## VO2 (P4_2/mnm): the thickness of a film with (100) faces required for a prescribed mean nearest-neighbour distance

The aim was to find the thickness of a film with (100) faces that brings the mean nearest-neighbour distance of VO2 (P4_2/mnm) to 1.848 Å, within a tolerance of 0.003 Å, on the basis of PBE calculations carried out in SIESTA 5.4.2. Runs can be carried out only at 4.5, 6.8, 9.1 and 11.3 Å, with no intermediate settings.

At 11.3 Å, the initial run returns 1.857 Å.

With the first run placed at one end of the range of settings and its result too high, all remaining candidates lie on a single side. Among them, 9.1 Å comes next, and it gives 1.848 Å. Since this is within the tolerance, the search is complete after two runs.